## Screening crystals of space group P3m1 that contain iodine for a target formation energy

Which of these 16 crystals of space group P3m1 that contain iodine comes to a formation energy of -0.144 eV/atom within 0.020 eV/atom? Candidates are taken one at a time, with PBE calculations in GPAW 26.7.0. The mean nearest-neighbour distance of each candidate is known from earlier calculations:

| candidate | mean nearest-neighbour distance (Å) |
|---|---|
| Cs3SbAsI9 | 3.1873 |
| MnCdAsI | 2.7863 |
| Pb3As4P2I4 | 2.5488 |
| CuAuI2 | 2.6816 |
| PdPtAsI | 2.7000 |
| CuPtAsI | 2.5715 |
| MnCdPI | 2.6794 |
| LiCrAsI | 2.6774 |
| CoPtAsI | 2.5364 |
| MnNiPI | 2.4737 |
| Ba3As4P2I4 | 2.7343 |
| Mn2Cd2AsPI2 | 2.7219 |
| ZnHgBiI | 2.8259 |
| MnHgPI | 2.7519 |
| Pb2SbI | 3.1871 |
| NiPtAsI | 2.5795 |

Among crystals of space group P3m1 that contain iodine, a larger mean nearest-neighbour distance has mostly gone with a lower formation energy in earlier results. The search uses this as a guide.

A first run on PdPtAsI returns a formation energy of -0.075 eV/atom.

That is too high, so a crystal with a larger mean nearest-neighbour distance is next: MnHgPI, whose mean nearest-neighbour distance is 2.7519 Å. It gives -0.052 eV/atom.

MnHgPI went the wrong way, contrary to the rule of thumb. Clearly mean nearest-neighbour distance does not settle the matter on its own, and we carry on. As the result is above the target, the next candidate should have a larger mean nearest-neighbour distance. MnCdAsI, at 2.7863 Å, comes out at -0.055 eV/atom.

Since that is too high, Pb2SbI is run next for its larger mean nearest-neighbour distance (3.1871 Å). It gives -0.277 eV/atom.

That is too low, so a crystal with a smaller mean nearest-neighbour distance is next: ZnHgBiI, whose mean nearest-neighbour distance is 2.8259 Å. It gives -0.138 eV/atom.

That is the one. Five runs in all.